Here we look for a crystal among 10 crystals that contain tantalum with a mean nearest-neighbour distance of 2.18 Å, within 0.02 Å, calculating the mean nearest-neighbour distance with PET-OMat-S in UPET candidate by candidate.

Each candidate's mean atomic mass is already available, as listed here.

| candidate | structure | mean atomic mass (u) |
|---|---|---|
| TaW2Ge6 | C222 | 109.38 |
| TaMoN2 | Imm2 | 76.23 |
| TiTaRu2 | P4/mmm | 107.74 |
| Ta3Nb2VN6 | Pm | 71.97 |
| RbLiTa2O6 | Fm-3m | 55.03 |
| HfTa2Si2Ge4 | P2 | 98.56 |
| K2TaBiO6 | P4/mmm | 56.41 |
| Zr2HfTi4TaSi8 | Cm | 59.88 |
| Ta2O5 | C2/m | 63.13 |
| TiTaSi4 | Pmma | 56.86 |

In earlier results for crystals that contain tantalum, the ones with a higher mean atomic mass mostly had a larger mean nearest-neighbour distance as well. This serves as a guide for the search.

1. Starting with TiTaRu2, the calculation gives 2.69 Å.
2. Too high. Moving to a lower mean atomic mass, the next choice is Ta2O5 (63.13 u), which yields 1.89 Å.
3. From a straight line through the last two points, the target corresponds to a mean atomic mass of roughly 79.30 u. Among the remaining crystals, TaMoN2 with 76.23 u comes closest. It gives 2.21 Å.
4. A linear estimate based on the last two results gives a mean atomic mass of about 75.00 u. Since Ta3Nb2VN6 is nearest among those left, at 71.97 u, it is calculated next and gives 2.18 Å.

That is close enough to 2.18 Å, which makes this the crystal the search was after.